I search 15 films that contain zinc for a surface energy of 0.27 J/m², within 0.03 J/m². Each candidate gets its own r2SCAN calculation in VASP 6.6.1. The mean nearest-neighbour distance of each candidate is known from earlier calculations and appears in the table below.

| candidate | crystal structure | film | mean nearest-neighbour distance (Å) |
|---|---|---|---|
| La2ZnNiO6(11-20) | R-3 | 5.5 Å | 1.9588 |
| SrZnAsF(100) | P4/nmm | 6.1 Å | 2.4209 |
| Na6ZnGe2(010) | C2/m | 10.4 Å | 2.7627 |
| MgZn4S5(11-20) | R3m | 5.8 Å | 2.2849 |
| ZnF2(001) | rutile | 7.8 Å | 1.9396 |
| Zn2SnO4(010) | Pbam | 4.9 Å | 1.9214 |
| ZnS(10-10) | wurtzite | 6.6 Å | 2.2500 |
| ZnAl4Ni(100) | I422 | 12.1 Å | 2.4354 |
| SrZn2N2(11-20) | P-3m1 | 5.4 Å | 2.1317 |
| ZnSiN2(100) | Pna2_1 | 13.1 Å | 1.7710 |
| ZnSiAsP(010) | Cc | 11.6 Å | 2.2965 |
| ZnO(10-10) | wurtzite | 11.4 Å | 1.9218 |
| ZnTe(110) | zinc blende | 4.4 Å | 2.5673 |
| Zn2CdS3(100) | Cmc2_1 | 17.8 Å | 2.3395 |
| CaZnF4(001) | I4_1/a | 11.0 Å | 1.9820 |

Among films that contain zinc, a larger mean nearest-neighbour distance mostly goes with a lower surface energy, according to earlier results. That guides which candidate I try.

For ZnSiAsP(010), the first candidate, the surface energy comes out at 0.87 J/m².

The value is too high. Next is ZnTe(110), with a larger mean nearest-neighbour distance of 2.5673 Å, and it gives 0.26 J/m².

This meets the target 0.27 J/m² within the tolerance, and the search ends with this crystal.